We ask at which biaxial strain in the (001) plane the volume per atom of TiPtSiGe (Pmc2_1) reaches 16.498 Å³, within 0.030 Å³. PBE calculations in GPAW answer this. Calculations are available only at 0, +1.5, +3 and +4.5 %.

At 0 %, the result is 16.305 Å³. So far the value is too low. The next setting is +3 %, chosen because stretching a crystal usually gives it more volume. It gives 16.716 Å³. A straight line through the last two runs reaches the target at about +1.4 %. The nearest available setting is +1.5 %. It gives 16.507 Å³. The target is reached within the tolerance. In total, three runs were made.